**Tuning the volume per atom of Cs2ClF (R-3m) by biaxial strain in the (0001) plane**

Problem: for Cs2ClF (R-3m), which biaxial strain in the (0001) plane brings the volume per atom to 34.8 Å³ within 0.1 Å³? Each trial is an r2SCAN calculation in VASP 6.6.1. We may compute the crystal at -1.2, 0, +1.2 and +2.4 % and at no other setting.

The first run, at 0 %, gives 34.1 Å³. With the value too low and given that stretching a crystal usually gives it more volume, the search moves to +1.2 %. Result: 34.4 Å³. A straight line through the last two runs reaches the target at about +2.8 %. The nearest available setting is +2.4 %, which gives 34.8 Å³. This is within the tolerance, and the search stops here, after three runs.